Problem: which of 11 crystals that contain silicon has a longitudinal speed of sound of 5.141 km/s, within 0.100 km/s? We calculate the longitudinal speed of sound one candidate at a time, with PET-OMat-S in UPET.

The table lists the mean nearest-neighbour distance of each candidate. These values come from earlier calculations.

| candidate | mean nearest-neighbour distance (Å) |
|---|---|
| MoSiC2 (P3m1) | 1.931 |
| Zr2HfSi3N8 (P1) | 1.810 |
| TiCo2Si2 (I4/mmm) | 2.340 |
| SiC (zinc blende) | 1.895 |
| VCo2SiGe (Cmcm) | 2.329 |
| ZnSiO3 (R3c) | 1.838 |
| Hf4Si3Ge (P2/m) | 2.704 |
| CoPdSi (half-Heusler) | 2.384 |
| TiTaSi2Ge2 (C2) | 2.599 |
| CoNi3SiGe (P3m1) | 2.344 |
| Ta4V6GaSi (P-3m1) | 2.593 |

We can use a trend found in earlier results for crystals that contain silicon. In these crystals, the longitudinal speed of sound is mostly lower where the mean nearest-neighbour distance is larger. That guides our choice.

A first calculation for CoNi3SiGe yields a longitudinal speed of sound of 5.737 km/s.

The result exceeds the target. The next candidate should have a larger mean nearest-neighbour distance. We take Ta4V6GaSi, whose mean nearest-neighbour distance is 2.593 Å, and obtain 5.155 km/s.

The result agrees with the target 5.141 km/s within the tolerance. The search ends with this crystal after two runs.